The aim is to find the share of S replaced by Te that brings the effective hole mass of WMoSe2S2 (Pm) to 0.98 mₑ, to within 0.02 mₑ. Calculations use r2SCAN+D3(BJ) in GPAW. Any run has to use one of 25, 50, 75 and 100 %.

The first run, at 75 %, gives 1.10 mₑ. This lies above the target. A second run at 25 % sets the direction and gives 0.93 mₑ. Next, a linear estimate: about 40 %. The nearest available setting is 50 %, and it gives 0.99 mₑ. Since this falls within the tolerance, no further run is needed.